Among 10 sheets that contain selenium, one is to be found whose maximum atomic spin moment equals 3.3 μB within a tolerance of 0.1 μB. The candidates are calculated one after another, with rVV10 in the unnamed plane-wave code.

The following values of the mean nearest-neighbour distance are available from earlier calculations.

\begin{tabular}{lrr}
\hline
candidate & form & mean nearest-neighbour distance (Å) \\
\hline
Nb3ReSe8 & single layer & 2.60 \\
Mn2SbPSe6 & 2 layers & 2.46 \\
Fe2P2Se3S3 & single layer & 2.20 \\
MnPSe3 & 2 layers & 2.34 \\
CrSe2 & parallel, Se over Cr & 2.51 \\
PtMoSeS3 & 3 layers & 2.43 \\
VCrP2Se8 & single layer & 2.31 \\
ZrHfV2Se8 & single layer & 2.59 \\
Cr2SiGeSe6 & 2 layers & 2.41 \\
VCr2Te4Se2 & single layer & 2.60 \\
\hline
\end{tabular}

Earlier results for sheets that contain selenium show a tendency for a larger mean nearest-neighbour distance to go with a smaller maximum atomic spin moment, and this tendency guides the search.

PtMoSeS3 is calculated first. The result is 0.0 μB.

The value lies below the target. A candidate with a smaller mean nearest-neighbour distance is therefore needed, and Fe2P2Se3S3, with 2.20 Å, is calculated, giving 3.3 μB.

The crystal sought has thus been found, after two runs.